I want to find the biaxial strain in the (0001) plane at which ZrReS4 (P-6m2) has a density of 5.795 g/cm³, to within 0.010 g/cm³. The runs use PBE+D3(BJ) in VASP 6.6.1. For reference, the settings that can be run are -1, -0.5, 0, +0.5 and +1 %. Values in between cannot be computed directly.

First run: at +1 %, the value is 5.690 g/cm³. The value so far is too low. Since stretching a crystal usually lowers its density, the next run moves to +0.5 %, which gives 5.742 g/cm³. From the last two runs, a linear estimate gives -0.01 %. The closest setting available is 0 %, and it gives 5.795 g/cm³. That is close enough to the target of 5.795 g/cm³, and the search stops after three runs.